Our task is to find, among 10 crystals of the NiAs type, a crystal whose density of states near the Fermi level is 0.47 states/eV per atom, within 0.02 states/eV per atom. We use LDA in ABINIT and calculate one candidate after another. Keep in mind that the structures were first relaxed with PBEsol, and only then were the values calculated with another method.

Here is the mean atomic mass of each candidate, which is already known:

```
candidate  mean atomic mass (u)
HfC                       95.25
PdBi                     157.70
TiBi                     128.42
MnBi                     131.96
PtBi                     202.03
MoN                       54.98
NbN                       53.46
GeSn                      95.67
TiN                       30.94
SiC                       20.05
```

For crystals of the NiAs type, a higher mean atomic mass mostly goes with a higher density of states near the Fermi level, as earlier results show. That helps us decide which candidate to try.

1. The first candidate is HfC, which gives 0.23 states/eV per atom.
2. The value is below the target. We move to a higher mean atomic mass and pick PdBi, with 157.70 u, which gives 0.48 states/eV per atom.

So this is the crystal we were looking for, and the search stops here after two runs.